The task is to find which of 9 crystals of space group P4mm has a formation energy of -1.81 eV/atom, to within 0.04 eV/atom. The formation energy is calculated for one candidate at a time with rev-vdW-DF2 in VASP. Earlier calculations give the following values of mean nearest-neighbour distance for the candidates.

| candidate | mean nearest-neighbour distance (Å) |
|---|---|
| Au2Rh2SeC | 2.24 |
| CdSnS2 | 2.64 |
| VSbO3 | 1.99 |
| CdSnTe2 | 2.97 |
| HfNbCr2N2 | 2.10 |
| CdGe2SnO4 | 2.10 |
| MgSnSe2 | 2.69 |
| ZnCdPbO3 | 2.17 |
| CdSnSe2 | 2.77 |

For crystals of space group P4mm, previous results indicate that the formation energy is mostly higher where the mean nearest-neighbour distance is larger. The choice of the next candidate follows this trend.

1. We began with CdSnTe2, which gives -0.05 eV/atom.
2. Since the value is too high, the search moves to a smaller mean nearest-neighbour distance and takes CdGe2SnO4 (2.10 Å), which yields -1.07 eV/atom.
3. Being too high, this points towards a smaller mean nearest-neighbour distance. The candidate VSbO3, with a mean nearest-neighbour distance of 1.99 Å, gives -1.79 eV/atom.

The result lies within tolerance of the target of -1.81 eV/atom, so the search closes with this crystal.